To find the share of Cd replaced by Zn that gives CdTe (zinc blende) a linear thermal expansion coefficient at 300 K of 7.2 ×10⁻⁶/K (within 0.2 ×10⁻⁶/K), I ran Quantum ESPRESSO with PBEsol at several settings. We can only run it at 25, 50, 75 and 100 %.

I started at 50 %. That gave 6.7 ×10⁻⁶/K. That was below the target, and one run can't show the direction. A second run at 25 % gave 5.9 ×10⁻⁶/K. A straight line through the two latest results hits the target near 66 %. The nearest setting is 75 %, and there the result was 7.6 ×10⁻⁶/K. The search ends without a match. The target of 7.2 ×10⁻⁶/K lies between the results for 50 % and 75 %, which are neighbouring settings. Both miss the tolerance. 75 % comes closest, with 7.6 ×10⁻⁶/K. A line between the two points gives about 64 %.